Target minimum direct gap of B5As2P3 (R3m): determination of the biaxial strain in the (0001) plane

Target: a minimum direct gap of 2.24 eV for B5As2P3 (R3m), within 0.01 eV, set by biaxial strain in the (0001) plane. Runs use PBEsol in Quantum ESPRESSO 7.5. The choice of setting is restricted to 0, +1, +2 and +3 %.

The search begins at 0 %, giving 2.54 eV.

With the first run at an extreme setting giving too high a value, the search can continue on one side only. It continues with +1 %, which gives 2.53 eV.

The last step fell short in the right direction, so +2 %, further on, comes next: 2.49 eV.

The last step went the right way but not far enough, so the next run is at +3 %, further on. It gives 2.24 eV.

The result is within the tolerance, so the search stops here, after four runs.

The table lists every run above in the order in which it was made.

| strain (%) | minimum direct gap (eV) |
|---|---|
| 0 | 2.54 |
| 1 | 2.53 |
| 2 | 2.49 |
| 3 | 2.24 |